Which biaxial strain in the (0001) plane gives KSrCO3F (P-6m2) a volume per atom of 15.668 Å³, to within 0.040 Å³? We find out by calculating with PBEsol in VASP. We can only run calculations at -3, -2, -1 and 0 %, so those are the settings we have to work with.

At 0 %, our first calculation gives 15.934 Å³. Right now we are too high. Here the physics helps: stretching a crystal usually gives it more volume. That points us to -2 %, which gives 15.419 Å³. Fitting a straight line to the last two results, we land at roughly -1.0 %. The closest setting is -1 %, and there we get 15.675 Å³. We are within the tolerance now, so we can stop. In total it takes three runs.